The volume per atom of BP (zinc blende) depends on the share of P replaced by N. We look for the share of P replaced by N that gives 9.67 Å³, within 0.30 Å³. For this we run LDA calculations in CP2K 2026.2. Settings in between cannot be run. The allowed settings are 0, 25, 50, 75 and 100 %.

A first run at 75 % gives 7.12 Å³. The value is too low. To find the direction, we try 100 %. This gives 5.75 Å³. A straight line through the last two runs reaches the target at about 28 %. The nearest available setting is 25 %. It gives 9.83 Å³. This value is close enough to the target. No further runs are needed.